Here we search 11 crystals of space group Pmmm for one with a Young's modulus of 135.9 GPa, accepting a deviation of 9.0 GPa. The calculations, made one candidate at a time, use MACE-MPA-0 in MACE. For each candidate, the mean nearest-neighbour distance is known from earlier calculations and is shown below.

```
candidate      mean nearest-neighbour distance (Å)
MnFe2Ni2Pt3                                  2.647
Fe2CoNi2Pt3                                  2.609
Mn2PdPt                                      2.708
NbMnB4                                       1.938
Mg2Co3Ni3C2                                  2.043
Hf4Ti2SiGeO16                                1.929
BaSrTiMnO6                                   2.133
MnCo4Pd2Pt                                   2.626
Fe3Ni5Pt3Ir                                  2.563
ScVB4                                        1.951
FePd3                                        2.710
```

Earlier results for crystals of space group Pmmm show that those with a larger mean nearest-neighbour distance mostly have a lower Young's modulus. We use this trend to guide our choice.

To begin with, we calculate Mg2Co3Ni3C2 and find a Young's modulus of 180.8 GPa.

We are above the target, so we look for a larger mean nearest-neighbour distance. The choice falls on BaSrTiMnO6, with 2.133 Å, which gives 231.0 GPa.

This is a step in the wrong direction, although the rule of thumb suggested otherwise. The mean nearest-neighbour distance is clearly not all that counts, as the case of BaSrTiMnO6 shows. Since the value is too high, the next candidate should have a larger mean nearest-neighbour distance. We take Fe2CoNi2Pt3 (2.609 Å) and find 259.7 GPa.

The result for Fe2CoNi2Pt3 has moved away from the target, contrary to the rule of thumb. This shows that the mean nearest-neighbour distance is not the only factor that matters. We are above the target, so we look for a larger mean nearest-neighbour distance. The choice falls on Mn2PdPt, with 2.708 Å, which gives 138.0 GPa.

This crystal therefore meets the target of 135.9 GPa, and the search is complete. It took four runs.